Target: a maximum atomic spin moment of 3.04 μB for FeNi2Pt (Pmm2), within 0.01 μB. To get there, the biaxial strain in the (001) plane is changed and each run is calculated in VASP with PBE. Runs can be done only at -4.5, -3, -1.5 and 0 %.

At 0 % the result is 3.06 μB. First run used the outermost setting, and the value was too high. That leaves settings on one side only. Next: -1.5 %, which gives 3.04 μB. Close enough to 3.04 μB. Stopped after two runs.